So here's the problem: for ZrS3 (P2_1/m), what share of S replaced by Te gives a density of 4.257 g/cm³, to within 0.300 g/cm³? We'll work it out with rev-vdW-DF2 calculations in VASP. Runs exist for 0, 33.3, 66.7, 83.3 and 100 %. Those are the only settings we can pick from.

We start at 33.3 % and get 5.020 g/cm³. We're above the target, and from one run we can't see which way to go. The next run, at 66.7 %, gives 6.122 g/cm³. If we draw a straight line through the last two runs, it reaches the target at about 10 %. The nearest setting we can use is 0 %, and that gives 3.756 g/cm³. The search stops with no setting found. The two neighbours 0 % and 33.3 % bracket the target, 4.257 g/cm³, but both results are outside the tolerance. We report 0 % as the closest, at 3.756 g/cm³, and note that a straight line between the two results reaches the target at about 13 %.